### Finding the strain along [11-20] under uniaxial stress that gives HfNbN2 (P-6m2) a chosen volume per atom

Aim of this experiment: find the strain along [11-20] under uniaxial stress that brings the volume per atom of HfNbN2 (P-6m2) to 10.80 Å³ (tolerance 0.01 Å³). Method: PBEsol, as implemented in VASP 6.6.1. No settings other than -1, 0, +1 and +2 % can be used for a run.

At 0 %, the first calculation gives 10.85 Å³.

Known from physics: stretching a crystal usually gives it more volume. With the current value too high, the search moves to −1 % and obtains 10.80 Å³. The result is within the tolerance, which completes the search. In total we made two runs.